This search looked for a longitudinal speed of sound of 4.86 km/s, within 0.20 km/s, among 11 crystals of space group Pmmm. The longitudinal speed of sound was computed candidate by candidate with PET-OMAD-S in UPET 0.3.1. The table below records the mean nearest-neighbour distance of each candidate, taken from earlier calculations.

```
candidate	mean nearest-neighbour distance (Å)
ZrVSi2	2.6421
SrCaSbI	3.1608
Hf3TiC4	2.2483
Hf3Ti5N8	2.1362
MgScB4	2.0146
CsPbI2Cl	3.2112
ZrNbSi2	2.6546
ZrTaSi2	2.6468
SnPb3Se2S2	2.9669
PdIr	2.6847
LiLaGeP2	2.5983
```

Earlier results for crystals of space group Pmmm showed that those with a larger mean nearest-neighbour distance mostly had a lower longitudinal speed of sound. This trend guided the choice of candidates. The first calculation, for SnPb3Se2S2, returned 3.35 km/s. Too low. A smaller mean nearest-neighbour distance was sought, and PdIr, at 2.6847 Å, gave 4.96 km/s. This was the crystal sought, and the search for 4.86 km/s ended after two runs.